**Which of the crystals of space group P2/m that contain oxygen has the wanted density**

Calculations in VASP 6.6.1 with PBE give the density of one candidate at a time. The search covers 11 crystals of space group P2/m that contain oxygen. The target is 4.4 g/cm³, within 0.1 g/cm³.

The mean atomic mass of each candidate is already known:

```
candidate   mean atomic mass (u)
LiV2AgO4                   35.09
Gd4SeSO4                   80.40
Mg7CuO8                    22.60
Sr5SbP2O12                 40.69
Hf2TiNbO8                  52.15
AlGaSnO5                   36.93
Sc4Te3O3                   61.06
Li4MnCuO4                  21.02
Sr4ZrHfO8                  53.44
Li4CoCuO4                  21.42
Mn2FeO3                    35.62
```

A rule from earlier results applies to crystals of space group P2/m that contain oxygen. Those with a higher mean atomic mass mostly have a higher density. So the mean atomic mass guides the choice. Candidate one is AlGaSnO5. Its calculated density is 5.2 g/cm³. Above target, so the search turns to a lower mean atomic mass. Mg7CuO8 has 22.60 u and gives 3.9 g/cm³. That is too low. So a crystal with a higher mean atomic mass comes next: LiV2AgO4, whose mean atomic mass is 35.09 u. It gives 4.9 g/cm³. Summary of the search: three runs in total, and no crystal found. Judging by the results and the guiding rule, the wanted mean atomic mass lies between 22.60 u and 35.09 u. No untried candidate has a value in this interval. Nearest was LiV2AgO4, with 4.9 g/cm³.